For Ru (hcp), I determine with r2SCAN calculations in VASP the pressure at which the mean nearest-neighbour distance comes to 2.635 Å within 0.001 Å. The settings available to me were 0, 3, 6 and 9 GPa, and I have no results in between.

A first calculation at 0 GPa results in 2.642 Å.

At this point my result was too high. It is known that pressure usually brings the atoms closer together, so the next setting I chose was 3 GPa, and it yielded 2.635 Å. This is close enough to 2.635 Å to meet the tolerance, and I stopped there.